### The mean nearest-neighbour distance of SiGe3 (P-6m2) as a function of strain along [0001] under uniaxial stress

The question here concerns SiGe3 (P-6m2): for what strain along [0001] under uniaxial stress is its mean nearest-neighbour distance equal to 2.4046 Å, within 0.0010 Å? I address it with r2SCAN, as implemented in GPAW 26.7.0. Calculations are available only at the following settings: -2, -1, 0, +1 and +2 %.

The first run, at 0 %, gives 2.4160 Å. The search has so far produced a value that is too high. As stretching a crystal usually moves its atoms apart, the setting to try next is -1 %. Its result is 2.4101 Å. On a linear estimate from the last two runs, the target lies at about -1.9 %. The next run was therefore at -2 %, which is as close as the settings allow, and it gives 2.4045 Å. The result falls within the tolerance, and three runs were enough to reach it.